Which of these 10 crystals of space group C2/m has a formation energy of −0.8748 eV/atom, within 0.1000 eV/atom? We calculate the formation energy for one candidate at a time, using MACE-MPA-0 in MACE 0.3.16. Each candidate's mean nearest-neighbour distance is known from earlier calculations, as shown in this table:

\begin{tabular}{lr}
\hline
candidate & mean nearest-neighbour distance (Å) \\
\hline
TaNb2CN2 & 2.21 \\
TaWSiC & 2.24 \\
NbVNi6 & 2.53 \\
CrWB8 & 1.84 \\
VW2Ge6 & 2.68 \\
NbReGe4 & 2.72 \\
Ba2LaSbO6 & 2.21 \\
YTaO4 & 1.99 \\
HfTiSn2S8 & 2.51 \\
Zn2BeHg2O5 & 1.93 \\
\hline
\end{tabular}

For crystals of space group C2/m, a larger mean nearest-neighbour distance mostly goes with a higher formation energy, as earlier results show. That helps us decide which candidate to try. Our first candidate, VW2Ge6, gives −0.0496 eV/atom. The value is above the target. We move to a smaller mean nearest-neighbour distance and pick HfTiSn2S8, with 2.51 Å, which gives −0.8732 eV/atom. This crystal meets the target of −0.8748 eV/atom, so no more candidates need to be checked. In total the search took two runs.